# Candidate selection for a required transverse speed of sound among crystals of space group R3

The task is to find which of 13 crystals of space group R3 has a transverse speed of sound of 4.39 km/s, to within 0.07 km/s. The transverse speed of sound is calculated for one candidate at a time with MACE-MPA-0+D3(BJ) in MACE 0.3.16.

For guidance, the mean atomic mass of each candidate, already known, is tabulated below.

| candidate | mean atomic mass (u) |
|---|---|
| Lu3GaO6 | 69.06 |
| Al3InO6 | 29.18 |
| HfCd2GeO6 | 57.19 |
| LuAl2GaO6 | 39.47 |
| ScBi3O6 | 76.79 |
| Cd2SiSnO6 | 46.76 |
| YSc2AlO6 | 30.18 |
| NaLiTa2O6 | 48.78 |
| LuAlGa2O6 | 43.74 |
| Li2TiTeO6 | 28.53 |
| Mg2SiSnO6 | 29.14 |
| LaYScAlO6 | 39.57 |
| MgZn3Si2Sn2O12 | 35.30 |

Earlier results for crystals of space group R3 show that those with a higher mean atomic mass mostly have a lower transverse speed of sound. This guides the choice of candidates. The first calculation, for LuAl2GaO6, yields 3.81 km/s. This is below the target, so a crystal with a lower mean atomic mass was chosen next: Al3InO6, whose mean atomic mass is 29.18 u. It gives 4.75 km/s. From the last two results, a linear estimate puts the target at a mean atomic mass of roughly 33.12 u. Among those left, MgZn3Si2Sn2O12 is nearest with 35.30 u. It yielded 2.87 km/s. The straight line through the two latest results meets the target at a mean atomic mass of about 30.35 u. Among the remaining crystals YSc2AlO6, with 30.18 u, is closest, and its result is 4.36 km/s. This is the crystal sought, and the search ends after four runs.